## Finding the biaxial strain in the (010) plane that sets the mean nearest-neighbour distance of PdPt3Ge4 (Pm)

This search looks for the biaxial strain in the (010) plane at which the mean nearest-neighbour distance of PdPt3Ge4 (Pm) comes to 2.513 Å, within 0.001 Å. Each run uses PBE in GPAW 26.7.0. Only the values 0, +0.75, +1.5 and +2.25 % can be sampled in the calculations.

The starting point is +1.5 %. It gives 2.524 Å. The value so far is too high. We know that stretching a crystal usually moves its atoms apart. The next run therefore used 0 %. It gave 2.513 Å. This is within the tolerance of the target. The search ends here.